From 11 crystals that contain titanium, a crystal is to be identified whose density of states near the Fermi level is 0.36 states/eV per atom, within 0.02 states/eV per atom. The density of states near the Fermi level is obtained one candidate at a time from r2SCAN calculations in VASP. The table below lists the mean nearest-neighbour distance of each candidate, as obtained in earlier calculations.

| candidate | structure | mean nearest-neighbour distance (Å) |
|---|---|---|
| TiTaAl5Mo | P4/mmm | 2.76 |
| TiTa2NbC4 | C2/m | 2.20 |
| TiTaSi2 | Cmmm | 2.57 |
| TiNbAl5Mo | P4/mmm | 2.77 |
| TiNb2Ru3 | P4/mmm | 2.69 |
| Y2TiAlO6 | P4/mmm | 2.02 |
| TiCoPtRu | Pmmm | 2.63 |
| Zr4TiN5 | Immm | 2.24 |
| TiGa5Fe2 | I4/mmm | 2.63 |
| TiAs | zinc blende | 2.48 |
| Ti2VMoSi4 | Pmm2 | 2.57 |

The choice is guided by earlier results for crystals that contain titanium: where the mean nearest-neighbour distance is larger, the density of states near the Fermi level is mostly higher as well.

The first candidate is TiCoPtRu, whose density of states near the Fermi level comes out as 0.86 states/eV per atom.

To lower the result, the search moves to a smaller mean nearest-neighbour distance: TiTa2NbC4, with 2.20 Å, gives 0.31 states/eV per atom.

The last two results, joined by a straight line, point to a mean nearest-neighbour distance of about 2.24 Å. The nearest candidate left is Zr4TiN5 (2.24 Å), which gives 0.35 states/eV per atom.

This crystal therefore satisfies the condition, and the search ends after three runs.